Using VASP with r2SCAN+rVV10, we look for the pressure at which the volume per atom of Li2BiSbS4 (Pmma) comes to 20.115 Å³, to within 0.020 Å³. Runs are possible only at 0, 0.5, 1 and 1.5 GPa.

The search begins at 0 GPa, with a result of 20.541 Å³. Next is 0.5 GPa, chosen because pressure lowers the volume per atom and the value so far is too high. It gives 20.393 Å³. Following a straight line through the last two runs leads to about 1.44 GPa. At 1.5 GPa, nearest to that, the result is 20.116 Å³. The target of 20.115 Å³ is met within the tolerance, and the search is complete after three runs.